**Adjusting biaxial strain in the (001) plane to reach a target volume per atom in CsCl (CsCl type)**

This search looks for the biaxial strain in the (001) plane that brings the volume per atom of CsCl (CsCl type) to 34.747 Å³ within 0.090 Å³. All runs use AM05 in SIESTA 5.4.2. At present, the calculations can be carried out at -1.5, -0.75, 0, +0.75 and +1.5 % only.

At 0 %, the first result is 35.175 Å³. The value so far is too high. Because stretching a crystal usually gives it more volume, the next run uses -0.75 %, which gives 34.737 Å³. This lies within the tolerance, so the search ends here. Exactly 34.747 Å³ would correspond to about -0.733 %, interpolated between the runs.